Which of 14 crystals that contain indium has an effective electron mass of 0.15 mₑ, within 0.03 mₑ, is examined here with PBE in SIESTA, the effective electron mass being calculated for one candidate at a time. The calculations were carried out on structures that had already been relaxed with PBEsol. The minimum direct gap of each candidate, known from earlier calculations, is listed in the following table.

```
candidate,structure,minimum direct gap (eV)
Ga3In2As3P2,Cm,0.60
AlInO3,R32,2.81
AlIn3O6,R3,1.87
CaIn2Se4,Aem2,1.53
In7AsP6,Cm,0.65
NbInS2O2,P2_1,1.79
YInN2,Cm,1.36
YGaInN3,C2/m,0.89
In2CdSe4,Aem2,0.84
In3SbO6,R3,1.73
Y2GaInN4,R3m,1.24
Y2GaInO6,R3,3.04
YIn3O6,R3,2.14
Al4InN5,R-3m,3.37
```

The choice of candidates was guided by earlier results for crystals that contain indium, according to which those with a larger minimum direct gap mostly show a larger effective electron mass.

For YGaInN3, the first crystal calculated, the effective electron mass comes out as 0.11 mₑ.

This result is too low, so a crystal with a larger minimum direct gap is taken next: YInN2, with a minimum direct gap of 1.36 eV. It gives 0.16 mₑ.

The target of 0.15 mₑ is reached within the tolerance, and the search was completed after two runs with this crystal.